**SiGeO4 (P6_3mc): finding the pressure that gives a chosen minimum direct gap**

The aim here is to find the pressure that gives SiGeO4 (P6_3mc) a minimum direct gap of 6.31 eV, within 0.05 eV. I ran the calculations with HSE06@PBE in GPAW. All structures come from an earlier relaxation with PBEsol, and I used them as they were. The available settings are 0, 5, 10 and 20 GPa. No runs are possible between or beyond these values.

The first run, at 10 GPa, gave 6.61 eV. The value is too high, and one run alone does not show the direction. A second run at 5 GPa gave 6.33 eV. Since this lies within the tolerance, no further runs were needed. The search took two runs in total.